Using HSE06 in the unnamed code, we calculate the density of 13 crystals that contain silicon one by one until one reaches 12.015 g/cm³ within 0.400 g/cm³. For every candidate, we know the mean atomic mass in advance, as the table shows.

```json
[
  {"candidate": "Ta3WSi2", "structure": "Fmm2", "mean atomic mass (u)": 130.48},
  {"candidate": "Si3P4", "structure": "P6_3/m", "mean atomic mass (u)": 29.74},
  {"candidate": "CoSi", "structure": "Pnma", "mean atomic mass (u)": 43.51},
  {"candidate": "CoNi2Mo2Si4", "structure": "P3m1", "mean atomic mass (u)": 53.40},
  {"candidate": "PtIrSi2", "structure": "Pmc2_1", "mean atomic mass (u)": 110.87},
  {"candidate": "CaSiO3", "structure": "cubic perovskite", "mean atomic mass (u)": 23.23},
  {"candidate": "Ca2SiO4", "structure": "I4/mmm", "mean atomic mass (u)": 24.61},
  {"candidate": "CdSiO3", "structure": "R-3", "mean atomic mass (u)": 37.70},
  {"candidate": "LaSi2", "structure": "I4_1/amd", "mean atomic mass (u)": 65.03},
  {"candidate": "HfMoSi", "structure": "P-62m", "mean atomic mass (u)": 100.84},
  {"candidate": "SiGe2Sn", "structure": "P-4m2", "mean atomic mass (u)": 73.01},
  {"candidate": "WMoSi4", "structure": "P4/mmm", "mean atomic mass (u)": 65.36},
  {"candidate": "Mo6Si2Ge", "structure": "P-62m", "mean atomic mass (u)": 78.28}
]
```

Earlier results for crystals that contain silicon show that those with a higher mean atomic mass mostly have a higher density. This guides the choice of candidates.

Mo6Si2Ge comes first and gives 8.905 g/cm³. The result falls short of the target. We therefore pick PtIrSi2, whose mean atomic mass is higher at 110.87 u, and obtain 12.725 g/cm³. From a linear estimate, the target lies at a mean atomic mass of about 104.81 u. Among the candidates left, HfMoSi is closest with 100.84 u, giving 10.226 g/cm³. The search rule, applied to the results so far, puts the mean atomic mass of the wanted crystal between 100.84 u and 110.87 u. No remaining candidate has a mean atomic mass in that window, so the screening stops here. The nearest value comes from PtIrSi2, with 12.725 g/cm³.